We search 10 crystals of space group C2 for a band gap of 4.431 eV, allowing a deviation of 0.200 eV. The calculations, one candidate at a time, use LDA in GPAW 26.7.0. Before these calculations, all structures were relaxed with a different method, PBE.

We can use the mean atomic mass, which is already known for all candidates, and which the table below lists.

| candidate | mean atomic mass (u) |
|---|---|
| ScGaSi2O7 | 25.7 |
| Hf2GeO6 | 58.4 |
| Ti2GeO6 | 29.4 |
| YInSi2O7 | 33.8 |
| HfTiSi2Ge2 | 71.3 |
| Hf2Nb4B3C2 | 71.4 |
| CsGeI2Br | 107.8 |
| K4Na4Si3GeAs8 | 50.2 |
| Zr2GeO6 | 39.0 |
| Si3GeO8 | 23.7 |

Since earlier results for crystals of space group C2 show that those with a higher mean atomic mass mostly have a smaller band gap, we let the mean atomic mass guide our choice.

The first candidate is ScGaSi2O7, and the calculation gives 3.857 eV. That falls short of the target, so we move to Si3GeO8, which has a lower mean atomic mass of 23.7 u. The calculation gives 4.501 eV. That makes this crystal the one sought, and no further candidates need to be checked.